The question was which of 10 films that contain tin has a surface energy of 0.537 J/m², to within 0.020 J/m². I calculated the surface energy for one candidate at a time with MACE-MPA-0 in MACE.

The candidates' mean nearest-neighbour distances, from calculations done earlier, are set out in this table:

| candidate | crystal structure | film | mean nearest-neighbour distance (Å) |
|---|---|---|---|
| MgSnO3(0001) | R-3 | 9.5 Å | 2.01 |
| IrSn2(111) | fluorite | 14.7 Å | 2.76 |
| Cd2Sn3O8(110) | C2/m | 10.9 Å | 2.08 |
| RhSn(001) | P2_13 | 10.2 Å | 2.68 |
| CuAu5Sn6(100) | C2/m | 6.6 Å | 2.79 |
| SiSnC2(10-10) | P6_3mc | 14.5 Å | 1.95 |
| ZnSnP2(110) | I-42d | 6.0 Å | 2.41 |
| CoSn2(101) | I4/mcm | 6.2 Å | 2.62 |
| SnPb4Te2Se3(11-20) | R3m | 4.5 Å | 2.89 |
| Cu2AgSn(001) | Cmcm | 6.6 Å | 2.70 |

For films that contain tin, previous results suggest that where the mean nearest-neighbour distance is larger, the surface energy is mostly lower. I let that guide the search.

I started with Cu2AgSn(001), which came out at 0.715 J/m².

Being above the target, this pointed towards a larger mean nearest-neighbour distance, so I took SnPb4Te2Se3(11-20) next, with a mean nearest-neighbour distance of 2.89 Å, and got 0.140 J/m².

A linear estimate based on the last two runs points to a mean nearest-neighbour distance of about 2.76 Å, so I took IrSn2(111), whose mean nearest-neighbour distance of 2.76 Å is the nearest remaining. It gave 0.712 J/m².

Going by a straight line through the last two results, the target should lie at a mean nearest-neighbour distance near 2.80 Å. I chose CuAu5Sn6(100) (2.79 Å), the closest of those not yet tried, and got 0.538 J/m².

So this is the crystal in question, and the search ended after four runs.